Search of crystals that contain antimony for a crystal of given Debye temperature

Which of 10 crystals that contain antimony has a Debye temperature of 275 K, within 6 K? I calculate the Debye temperature one candidate at a time with vdW-DF-cx in SIESTA.

Known mean nearest-neighbour distances from earlier calculations, one per candidate:

| candidate | mean nearest-neighbour distance (Å) |
|---|---|
| AlCdSbSe (R3m) | 2.5712 |
| Al2SbAs (P-4m2) | 2.5516 |
| LiMgSb (half-Heusler) | 2.7769 |
| Li2TaSbO6 (R3) | 1.9791 |
| CsCdSb (P4/nmm) | 3.2390 |
| GaTlSb2 (P-4m2) | 2.7559 |
| In2SbP (P-4m2) | 2.6695 |
| AlTlSb2 (P-4m2) | 2.7549 |
| AlGa2Sb3 (I-4m2) | 2.6809 |
| Rh2Sb (antifluorite) | 2.6130 |

For crystals that contain antimony, earlier results show mean nearest-neighbour distance and Debye temperature mostly moving in opposite directions: a larger mean nearest-neighbour distance usually means a lower Debye temperature. I pick candidates accordingly. The search begins with LiMgSb, with a Debye temperature of 250 K. The result is below the target. Next is AlGa2Sb3, whose mean nearest-neighbour distance is smaller at 2.6809 Å. It gives 259 K. A linear estimate places the target at about 2.5102 Å in mean nearest-neighbour distance. Among the remaining crystals, Al2SbAs (2.5516 Å) is nearest. Its result is 320 K. The linear estimate from the last two runs is a mean nearest-neighbour distance near 2.6470 Å. The closest remaining candidate is In2SbP, at 2.6695 Å. It gives 225 K. Fitting a straight line to the last two results gives a mean nearest-neighbour distance of about 2.6074 Å. The nearest candidate left is Rh2Sb, at 2.6130 Å, which gives 273 K. This is the crystal I was looking for, so the search ends here.